## Finding the strain along [100] under uniaxial stress that gives LaYAl2O6 (Imm2) a chosen volume per atom

We want to find the strain along [100] under uniaxial stress at which LaYAl2O6 (Imm2) has a volume per atom of 10.802 Å³, give or take 0.010 Å³. To get there we run PET-OMat-S calculations in UPET. Keep in mind that runs are possible only at -1.6, -0.8, 0, +0.8 and +1.6 %, and at no other setting.

At +1.6 %, our first calculation comes out at 10.901 Å³. The value so far is too high. We know that stretching a crystal usually gives it more volume, so the next setting should be on the side this points to. That is +0.8 %, and it gives 10.851 Å³. The linear estimate from the last two runs is about +0.02 %. We take 0 %, the nearest setting we have, which gives 10.803 Å³. That is within the tolerance of the target, so the search ends here.